### Finding a crystal with a set band gap among films that contain lead

This search runs through 10 films that contain lead one by one. It stops at a band gap of 0.36 eV, within 0.07 eV. All calculations use PBEsol in VASP.

Each candidate has a mean nearest-neighbour distance from earlier calculations. These are listed below.

```json
[
  {"candidate": "Pb3Te2Se(001)", "crystal structure": "Immm", "film": "13.4 Å", "mean nearest-neighbour distance (Å)": 3.0104},
  {"candidate": "RhPb(10-10)", "crystal structure": "–", "film": "11 Å, Pb at the surface", "mean nearest-neighbour distance (Å)": 2.7290},
  {"candidate": "MgPbSe2(11-20)", "crystal structure": "R-3m", "film": "4.1 Å", "mean nearest-neighbour distance (Å)": 2.6207},
  {"candidate": "Cd2PbTe3(001)", "crystal structure": "–", "film": "10 Å, Cd at the surface", "mean nearest-neighbour distance (Å)": 3.0654},
  {"candidate": "Pb3Se2C3O7(010)", "crystal structure": "–", "film": "8 Å, Se at the surface", "mean nearest-neighbour distance (Å)": 1.5990},
  {"candidate": "Mg5Pb(10-10)", "crystal structure": "P-62m", "film": "14.5 Å", "mean nearest-neighbour distance (Å)": 3.1337},
  {"candidate": "Sn4PbSe5(110)", "crystal structure": "I4/mmm", "film": "12.0 Å", "mean nearest-neighbour distance (Å)": 2.8038},
  {"candidate": "PbSb2(001)", "crystal structure": "–", "film": "7 Å, Sb at the surface", "mean nearest-neighbour distance (Å)": 3.3618},
  {"candidate": "Pt4Si2GePb(100)", "crystal structure": "–", "film": "10 Å, Pb at the surface", "mean nearest-neighbour distance (Å)": 2.4652},
  {"candidate": "HgPb3Te3Se(010)", "crystal structure": "Amm2", "film": "18.2 Å", "mean nearest-neighbour distance (Å)": 2.8671}
]
```

The choice is guided by earlier results for films that contain lead. There, a larger mean nearest-neighbour distance usually means a smaller band gap.

First up: MgPbSe2(11-20), with a calculated band gap of 2.24 eV. The result is too high. Next is Mg5Pb(10-10), with a larger mean nearest-neighbour distance (3.1337 Å). It gives 0.00 eV. By a linear estimate, the target lies near a mean nearest-neighbour distance of 3.0513 Å. The next candidate is Cd2PbTe3(001) (3.0654 Å), the closest left. It gives 0.00 eV. The value lies below the target. A candidate with a smaller mean nearest-neighbour distance is needed. HgPb3Te3Se(010), at 2.8671 Å, gives 0.45 eV. That is too high. The next candidate has a larger mean nearest-neighbour distance: Pb3Te2Se(001), at 3.0104 Å. It gives 0.31 eV. This crystal meets the target of 0.36 eV. The search stops.